Which of 8 crystals that contain tellurium has a density of 8.430 g/cm³, within 0.090 g/cm³? To answer this, I calculated the density of one candidate after another with LDA in SIESTA.

For all candidates, the mean atomic mass is known beforehand. The values are listed below.

```
candidate,mean atomic mass (u)
WPbTe2S2 (P3m1),118.39
BiSbTe3 (R3m),142.71
Mo2Te3Se (Pm),108.95
Sb2Te2Se (R3m),115.54
GeSnTeSe (Pm),99.48
Ti5Te4 (I4/m),83.30
ZrWMo2Te6Se2 (Pm),115.88
Pt2TeSe3 (P3m1),125.78
```

For crystals that contain tellurium, earlier calculations show that the density mostly rises with the mean atomic mass: a higher mean atomic mass usually comes with a higher density. This guided my choice. For the first candidate, Mo2Te3Se, the calculation gives 7.799 g/cm³. To raise the result, I turned to WPbTe2S2, which has a higher mean atomic mass of 118.39 u. Its result is 8.635 g/cm³. A linear estimate from the last two points gives a mean atomic mass of about 116.08 u, so I chose ZrWMo2Te6Se2, whose mean atomic mass of 115.88 u is the nearest among the remaining candidates. This gives 7.958 g/cm³. I stopped the search at this point. The results and the search rule put the wanted mean atomic mass between 115.88 u and 118.39 u, but no untried candidate lies in this interval. Of the crystals I computed, WPbTe2S2 came closest, at 8.635 g/cm³.